Selection of films that contain arsenic with a given surface energy

The aim is to find, among 13 films that contain arsenic, one with a surface energy of 0.811 J/m² within 0.020 J/m². Candidates are calculated one after the other with PET-OMat-S+D3(BJ) in UPET.

Values of the mean nearest-neighbour distance for all candidates were available from earlier calculations and are collected below.

\begin{tabular}{lrrr}
\hline
candidate & crystal structure & film & mean nearest-neighbour distance (Å) \\
\hline
Ga2In3As5(11-20) & R3m & 6.3 Å & 2.5370 \\
GaAs(110) & zinc blende & 16.3 Å & 2.4537 \\
CaBe2As2(11-20) & P-3m1 & 9.5 Å & 2.3671 \\
Al2InSbAs2(010) & Imm2 & 4.2 Å & 2.5092 \\
Al3SbAs2(11-20) & P3m1 & 4.1 Å & 2.4545 \\
Al2BAs3(010) & Imm2 & 17.1 Å & 2.2219 \\
Ga3As2P(10-10) & P6\_3mc & 3.4 Å & 2.3659 \\
GaIn2SbAs2(100) & Imm2 & 8.6 Å & 2.5640 \\
FeAs2(010) & Pnnm & 14.7 Å & 2.3303 \\
ZnSiAs2(110) & I-42d & 4.0 Å & 2.3297 \\
AlInAsP(11-20) & R3m & 4.0 Å & 2.3995 \\
Ga6As5P(010) & Cm & 6.0 Å & 2.4220 \\
AlB3As2P2(010) & Cm & 8.5 Å & 2.0294 \\
\hline
\end{tabular}

For films that contain arsenic, earlier results indicate that the surface energy is mostly lower where the mean nearest-neighbour distance is larger. The choice of candidates follows this.

The first candidate is Ga6As5P(010), with a surface energy of 0.843 J/m².

Being above the target, this calls for a larger mean nearest-neighbour distance. GaAs(110), at 2.4537 Å, gives 0.803 J/m².

This crystal meets the target of 0.811 J/m² within the tolerance, and the search stops.